At which biaxial strain in the (010) plane does the in-plane stress of BaCaTi2O6 (Amm2) reach -5.18 GPa, within 1.00 GPa? Calculations with r2SCAN in VASP answer this. Each candidate setting must come from this list: -3, -1.5, +1.5 and +3 %.

The search opens at +1.5 % with a result of 4.37 GPa. The current value is too high. It is known that more stretching needs more tensile stress, so the search shifts to -3 % and finds -11.87 GPa. A linear estimate places the target around -1.1 %. We take the nearest setting, -1.5 %, and obtain -5.40 GPa. This result lies close enough to the target of -5.18 GPa, and the search ends after three runs.